The candidates are 15 crystals that contain iron. The goal is a maximum instantaneous d-shell moment of 2.61 μB, within 0.04 μB. Each candidate is calculated separately with PBEsol+DMFT in w2dynamics. PBEsol was used for an earlier relaxation of the crystal structures. The DMFT results are for the paramagnetic state at 600 K. The following table lists the maximum lasting d-shell moment of each candidate. These values come from earlier calculations.

```
candidate,structure,max. lasting moment of a d shell (μB)
FeO,I4/mmm,3.84
FeCoPtMo,P4/nmm,2.35
Fe6Ge2C,P-62m,1.52
FeCoNi2,P4/mmm,2.30
FeSn,CsCl type,0.50
TaFe3,Cu3Au type,0.74
FeCoNiPt,Pmmm,2.51
Ti2MnAl2FePd2,P-4m2,0.73
In2Fe4Co,R-3m,2.16
FeP,I4/mmm,1.06
Mn3Fe3Ge2,Pmmn,2.52
Fe5Cu3,R-3m,2.19
FeCo6Pd,Pmm2,2.19
Fe2Ni2Ir5Si,P4/mmm,1.20
FeNiPt2,P2/m,2.74
```

For crystals that contain iron, earlier results show a trend. Where the maximum lasting d-shell moment is larger, the maximum instantaneous d-shell moment is mostly larger. The choice of candidates follows this trend. The search begins with FeCoPtMo, which gives a maximum instantaneous d-shell moment of 2.68 μB. The target is lower than this result. The next choice is Fe5Cu3, whose maximum lasting d-shell moment is smaller, at 2.19 μB. It gives 2.54 μB. The result lies below the target. The search moves to a larger maximum lasting d-shell moment. The next candidate is FeCoNi2, with 2.30 μB. It yields 2.61 μB. The sought crystal has been found. No further candidates are checked.